To find the pressure that gives ScP2S4I (P4/mmm) a volume per atom of 23.856 Å³ (within 0.100 Å³), I ran VASP with r2SCAN at several settings. The calculations can only be done at 0, 1.5, 3, 4.5 and 6 GPa, so those are the values to pick from.

The starting point was 0 GPa, which gave 24.527 Å³. The value so far is too high. We know that pressure lowers the volume per atom. So I tried 3 GPa next. It gives 23.271 Å³. A straight line through the last two runs reaches the target at about 1.6 GPa. The nearest available setting is 1.5 GPa. It gave 23.923 Å³. This lies within the tolerance of the target. The search took three runs.